### Which pressure gives HfSiC2 (R3m) the right mean nearest-neighbour distance

We want to find the pressure at which HfSiC2 (R3m) has a mean nearest-neighbour distance of 1.9768 Å, give or take 0.0020 Å. To get there, we run PBE in VASP. We can only run it at 0, 3, 6 and 9 GPa, so those are the settings to pick from.

We start at 6 GPa and get 1.9546 Å. So far the result is too low. The physics helps here: pressure usually brings the atoms closer together. Following that, we pick 3 GPa, which comes out at 1.9648 Å. From a straight line through the last two runs, the target should be around −0.5 GPa. We run at 0 GPa, the nearest available setting, and get 1.9759 Å. This result meets the target within the tolerance, and with three runs made, we're finished.